Calculations with r2SCAN in VASP 6.6.1 are carried out on 13 crystals of three elements, one at a time, to find one with a volume per atom of 29.6 Å³, within 0.7 Å³.

The mean atomic mass is already known for each candidate and is listed in the following table.

```
candidate  structure  mean atomic mass (u)
MgZn3O4        I-42m                  35.6
MgTi4O8         R-3m                  26.4
Al4P3N           R3m                  26.9
MgSnAs2        I-42d                  73.2
Si4GeSn3          Cm                  67.6
CsGeF3           R3c                  52.5
Al3GaSb4        Amm2                  79.7
GaCuSe2         R-3m                  72.8
Sc3InN4         Pmmm                  38.2
LaAlGe        P4/nmm                  79.5
CdCu4O5        I-4m2                  44.7
Na3YCl6       P2_1/c                  37.1
Ag4Br3Cl       P-43m                  88.3
```

Earlier results for crystals of three elements show that those with a higher mean atomic mass mostly have a larger volume per atom. This relation is used to guide the choice of candidates. The first calculation is carried out for CdCu4O5 and yields a volume per atom of 12.1 Å³. As the result is too low, a candidate with a higher mean atomic mass is taken next. For Ag4Br3Cl (88.3 u), the calculation gives 29.4 Å³. The value agrees with the target of 29.6 Å³ within the tolerance, so this crystal is the one being looked for.